### Locating, among single layers, a crystal of given electron affinity

Among 14 single layers, I looked for one with an electron affinity of 3.9 eV within 0.1 eV, calculating the electron affinity with RPBE in GPAW 26.7.0 for one candidate at a time.

Table 1 lists the band gap of each candidate, taken from earlier calculations.

| candidate | band gap (eV) |
|---|---|
| SnSe2 | 0.87 |
| TiS2 | 0.19 |
| ZrSe2 | 0.61 |
| BAs | 0.79 |
| YClO | 5.20 |
| Al4PN3 | 1.61 |
| BSb | 0.36 |
| MnBi2Se4 | 0.61 |
| GaClO | 1.30 |
| BN | 4.55 |
| Al4P3N | 1.24 |
| InSe | 1.30 |
| Al2PN | 0.99 |
| BP | 0.95 |

Among single layers, a larger band gap has in earlier calculations mostly gone together with a smaller electron affinity, and I relied on this to choose the next candidate.

1. I started the search with ZrSe2, whose electron affinity came out as 5.0 eV.
2. The result lies above the target, which calls for a larger band gap. I took Al4PN3, at 1.61 eV, and its calculation gave 3.2 eV.
3. A straight line through the last two results puts the target at a band gap of about 1.22 eV. Of the remaining candidates, Al4P3N comes closest, at 1.24 eV, and it gave 3.9 eV.

The crystal thus meets the criterion, and the search was complete after three runs.